### Selecting from crystals that contain scandium by their effective electron masses

The task is to find, among 11 crystals that contain scandium, one whose effective electron mass is 1.030 mₑ within 0.040 mₑ. Candidates are calculated one by one with AM05, using SIESTA 5.4.2. Relaxation of the crystal structures had been carried out with r2SCAN before the present calculations. Earlier calculations give the band gap of each candidate, as listed in the following table.

```
candidate          band gap (eV)
LaSc3O6 (Imm2)               3.5
Sc3ZnGaCdO8 (R3m)            2.7
ScAlGaInAs4 (Pm)             0.7
Sc2GaInO6 (R3)               3.2
YScGaN3 (Imm2)               0.8
LaScB2S6 (R-3)               1.8
La2ScAlO6 (P-6m2)            3.2
YScInN3 (Imm2)               1.1
SrSc2TiO6 (R32)              2.3
YScBN3 (Imm2)                0.8
Lu2YSc3O9 (P3m1)             3.3
```

Within crystals that contain scandium, earlier results show the effective electron mass mostly rising as the band gap does, so that a larger band gap points to a larger effective electron mass. This guides the selection.

1. We begin with YScGaN3, which gives 0.345 mₑ.
2. With the last value too low, SrSc2TiO6 is taken next, as its band gap (2.3 eV) is larger. The calculation yields 1.085 mₑ.
3. The result lies above the target. The next candidate therefore has a smaller band gap, namely LaScB2S6 at 1.8 eV, and gives 1.016 mₑ.

Here the target of 1.030 mₑ is met, and the crystal in question has been found after three runs.